We seek the biaxial strain in the (0001) plane for which the calculated in-plane stress of WS2 (P6_3/mmc) equals -8.34 GPa within 0.80 GPa. All runs use LDA in Quantum ESPRESSO. The setting can take only the values -2.4, -1.2, +1.2 and +2.4 %, and each run uses one of these.

The first run, at +2.4 %, gives 6.94 GPa. The value so far is too high. Since more stretching needs more tensile stress, the next setting is -1.2 %, which gives -3.95 GPa.

From a linear estimate based on the last two runs, the target should be reached at roughly -2.7 %. The nearest available setting is -2.4 %, so the next run is made there. It gives -8.27 GPa. The target is reached within the tolerance after three runs, and the search ends here.